**A numerical search through point defects in crystals that contain selenium for a wanted change in volume per atom**

Aim: a crystal among 11 point defects in crystals that contain selenium with a change in volume per atom of 2.44 %, within 0.20 %. Method: PBE+D3(BJ) in VASP 6.6.1, one candidate at a time. Before starting, I collect the known distance to the site's neighbours of each candidate from earlier calculations in a table.

| candidate | crystal structure | defect | mean distance to neighbours (Å) |
|---|---|---|---|
| ZrSnSe4 | P-3m1 | Ga-doped, cell of 24 atoms | 2.62 |
| InSe | P6_3/mmc | P-doped, cell of 32 atoms | 2.52 |
| Pb2Se2C | I-4m2 | P-doped, cell of 25 atoms | 2.71 |
| TaSnSe2S2 | P3m1 | 5.56% Cl | 2.76 |
| WMoSe3S | Pmn2_1 | 8.33% P | 2.42 |
| NbMoTe2Se2 | P-6m2 | 11.1% V | 2.53 |
| HfSnTeSe3 | P3m1 | 8.33% Cl | 2.81 |
| Ga4In4Se7S | P3m1 | 8.33% Zn | 2.45 |
| TaMoSe2S2 | R3m | Cl-doped, cell of 24 atoms | 2.48 |
| InBi3Se3S3 | Cm | I-doped, cell of 30 atoms | 3.28 |
| Sb4SeS5 | Cm | Ti-doped, cell of 30 atoms | 2.52 |

Guide for the search: among point defects in crystals that contain selenium, earlier results show that a larger distance to the site's neighbours mostly comes with a larger change in volume per atom. For the first candidate, Ga-doped ZrSnSe4, the result is -2.88 %. With the result below the target, I go to a larger distance to the site's neighbours and calculate HfSnTeSe3 with 8.33% Cl (2.81 Å). It gives 0.67 %. The last value is too low. I continue with I-doped InBi3Se3S3, whose distance to the site's neighbours of 3.28 Å is larger, and get 2.32 %. With this crystal the target is met, and I end the search after three runs.